**Progress on finding the strain along [11-20] under uniaxial stress that gives NaBiS2 (R-3m) the wanted band gap**

We have been determining, by calculation with PBEsol in Quantum ESPRESSO, which strain along [11-20] under uniaxial stress gives NaBiS2 (R-3m) a band gap of 1.193 eV to within 0.010 eV. Only the settings 0, +1, +2 and +3 % were available for runs, and no values between them have been computed.

Our starting point was +2 %, where the calculation gave 1.264 eV. The result lay too high. To learn which way to move, we ran a second calculation at +3 %, giving 1.195 eV. That is close enough to the target of 1.193 eV, and no further runs were needed.